For Ta (bcc), the biaxial strain in the (001) plane giving a mean nearest-neighbour distance of 2.8864 Å, with a tolerance of 0.0008 Å, was searched for. The calculations were carried out at the spline MEAM level using LAMMPS 22 Jul 2025. For this search, computations are limited to the settings -1, -0.5, 0, +0.5 and +1 %.

Initially, 0 % was used, and 2.8782 Å was obtained.

So far the result is too low. It is known that stretching a crystal usually moves its atoms apart. Accordingly, +0.5 % is chosen as the next setting, and 2.8820 Å is obtained.

A linear estimate from the two most recent runs gives about +1.08 %. Since +1 % is the nearest available setting, it was used. The result was 2.8861 Å.

The tolerance is met, and the search is concluded with three runs in total.